Target: a density of 7.132 g/cm³ for ZrHfGe2O8 (Pmm2), within 0.020 g/cm³. Setting: pressure. Method: PBE+D3(BJ) in VASP 6.6.1. The available settings are limited to 0, 2, 4 and 8 GPa.

Run one is at 0 GPa and comes out at 7.037 g/cm³. The current value is too low. It is known that pressure raises the density, so 4 GPa is the sensible next setting. It gives 7.221 g/cm³. The last two runs, joined by a straight line, suggest about 2.1 GPa. At 2 GPa, the nearest setting on offer, the result is 7.132 g/cm³. This is close enough to 7.132 g/cm³, and the search ends.